Among 10 crystals that contain cadmium, I looked for a minimum direct gap of 3.68 eV to within 0.05 eV, calculating one candidate at a time with DD-RSH-CAM in VASP 6.6.1. All structures were first relaxed with HSE06, and the calculations start from those.

The table gives the mean atomic mass of each candidate, which I knew beforehand:

| candidate | structure | mean atomic mass (u) |
|---|---|---|
| CdSe | zinc blende | 95.7 |
| MgCdSe2 | P-4m2 | 73.7 |
| Cd4SiSnO8 | P2/m | 51.7 |
| HfCd4SiO8 | P2/m | 56.0 |
| Cd4SiGeO8 | P2/m | 48.5 |
| Mg2Cd3S5 | I-4m2 | 54.6 |
| MgCdTe2 | P-4m2 | 98.0 |
| Mg2Cd3Te5 | I-4m2 | 102.4 |
| Mg2Cd3Se5 | I-4m2 | 78.1 |
| MgCdS2 | P-4m2 | 50.2 |

Earlier results for crystals that contain cadmium show that those with a higher mean atomic mass mostly have a smaller minimum direct gap, and I used this to guide my choice. I started with MgCdTe2, which gives 2.65 eV. Falling short of the target, I turned to a crystal with a lower mean atomic mass, HfCd4SiO8 at 56.0 u. It gives 3.65 eV. So this is the crystal the search was meant to find.